Search over biaxial strain in the (10-10) plane for a target volume per atom in MgZnCd2O4 (P3m1)

Using PBEsol in VASP, the biaxial strain in the (10-10) plane is varied until the volume per atom of MgZnCd2O4 (P3m1) lies within 0.020 Å³ of 13.868 Å³. The available settings were limited to -2.4, -1.2, 0, +1.2 and +2.4 %.

The first run, at 0 %, gives 14.002 Å³. The value so far is too high. Since stretching a crystal usually gives it more volume, the next setting is −2.4 %, which gives 13.758 Å³.

The last two runs, joined by a straight line, point to about −1.3 %. The run is made at −1.2 %, the nearest available setting, with a result of 13.881 Å³. That result lies close enough to 13.868 Å³, so no further run is needed.

Below, the runs are collected in the order in which they were performed.

| strain (%) | volume per atom (Å³) |
|---|---|
| 0 | 14.002 |
| −2.4 | 13.758 |
| −1.2 | 13.881 |